The search concerned 8 crystals that contain lithium. A density of 3.2 g/cm³, with a tolerance of 0.1 g/cm³, was to be found, and the candidates were calculated one at a time at the PBEsol level with GPAW 26.7.0.

The mean atomic mass was available for every candidate in advance and is tabulated below.

<table>
<tr><th>candidate</th><th>mean atomic mass (u)</th></tr>
<tr><td>LiCdAs (half-Heusler)</td><td>64.76</td></tr>
<tr><td>Ca4Li2CdHg (R-3m)</td><td>60.90</td></tr>
<tr><td>Li2SiTe3 (Imm2)</td><td>70.79</td></tr>
<tr><td>LiLu2Pt (Heusler)</td><td>137.99</td></tr>
<tr><td>Cs2LiGaBr6 (P4/mmm)</td><td>82.19</td></tr>
<tr><td>CsLiSe (P4/nmm)</td><td>72.94</td></tr>
<tr><td>KLi2Sb (Heusler)</td><td>43.68</td></tr>
<tr><td>Li2BrCl (P3m1)</td><td>32.31</td></tr>
</table>

For crystals that contain lithium, it was found earlier that the density is mostly higher where the mean atomic mass is higher. This trend is used in selecting candidates.

1. The calculations began with Cs2LiGaBr6, whose density came out as 4.5 g/cm³.
2. Since the last result was too high, a candidate with a lower mean atomic mass was taken. For Li2SiTe3 (70.79 u), 4.1 g/cm³ was obtained.
3. A linear estimate from the last two results placed the target at a mean atomic mass of about 45.14 u. The nearest candidate left was KLi2Sb (43.68 u), which gave 3.2 g/cm³.

This crystal meets the tolerance and is recorded as the result of the search, which required three runs.